Goal: find the strain along [001] under uniaxial stress at which the minimum direct gap of BrF3 (Cmc2_1) is 2.954 eV, give or take 0.004 eV. The calculations are done with r2SCAN in GPAW 26.7.0. All geometries were relaxed with r2SCAN+D3(BJ) beforehand. Only a fixed set of settings is available for runs, namely 0, +1, +2 and +3 %.

Our first run is at 0 %, with a result of 2.983 eV.

The first run already used the setting at one end of the range, and the result came out too high. That leaves only the settings on one side, so the next run uses +1 %, which gives 2.955 eV. That lands within the tolerance, so we are done after two runs.